## Search over strain along [010] under uniaxial stress for a target band gap in Si2N2O (Cmc2_1)

At which strain along [010] under uniaxial stress does Si2N2O (Cmc2_1) attain a band gap of 4.873 eV, within 0.006 eV? The question was addressed by a series of PBE+D3(BJ) calculations in GPAW. The geometries were taken from an earlier relaxation with PBE. Runs can be carried out at -2.4, -1.2, 0, +1.2 and +2.4 % and at no other settings.

Starting at 0 % gave 4.946 eV.
Being above the target, this value calls for a second run to show which way to go. At +1.2 %, 4.915 eV was obtained.
A straight line through the last two runs reaches the target at about +2.8 %. The nearest available setting, +2.4 %, gave 4.875 eV.
The required value of 4.873 eV is reproduced within the tolerance. No further settings were tried.